### Picking one crystal from films with (100) faces by its ionisation energy

Among 10 films with (100) faces, one with an ionisation energy of 6.073 eV, within 0.060 eV, is sought. Each candidate gets its own r2SCAN calculation in VASP. The crystal structures had been relaxed with PBEsol before these calculations. The candidates, with band gap as known from earlier calculations:

\begin{tabular}{lrrr}
\hline
candidate & crystal structure & film & band gap (eV) \\
\hline
Si4C(100) & I-4m2 & 3.5 Å & 0.193 \\
Sc3AlN4(100) & I4/mmm & 6.6 Å & 0.993 \\
Zn6Te5Se(100) & C2 & 6.4 Å & 1.901 \\
WO3(100) & P4/ncc & 10.5 Å & 1.753 \\
IrSbTe(100) & Pca2\_1 & 9.6 Å & 0.217 \\
Cd5TeSe2S2(100) & Imm2 & 6.4 Å & 2.026 \\
LaSbTe(100) & – & 9 Å, Te at the surface & 0.321 \\
Si5C(100) & I-4m2 & 3.6 Å, H-capped & 1.136 \\
In2BSb3(100) & Imm2 & 6.3 Å & 0.171 \\
ZnCd4Se2S3(100) & Imm2 & 6.2 Å & 2.191 \\
\hline
\end{tabular}

In films with (100) faces, band gap is a useful guide, since earlier results mostly pair a larger band gap with a higher ionisation energy.

In2BSb3(100) is calculated first and gives 4.661 eV.

Since the value is too low, Sc3AlN4(100) is tried next for its larger band gap of 0.993 eV. It gives 3.732 eV.

Against the rule of thumb, Sc3AlN4(100) moved the result away from the target. So the band gap is not the only factor. Searching on. To raise the result, the next crystal has a larger band gap: Cd5TeSe2S2(100), at 2.026 eV. Its calculation gives 5.876 eV.

The last two results give a linear estimate of about 2.121 eV for the band gap. Among the remaining crystals ZnCd4Se2S3(100) is closest, at 2.191 eV. It gives 6.055 eV.

That matches the target of 6.073 eV within the tolerance. Search done after four runs.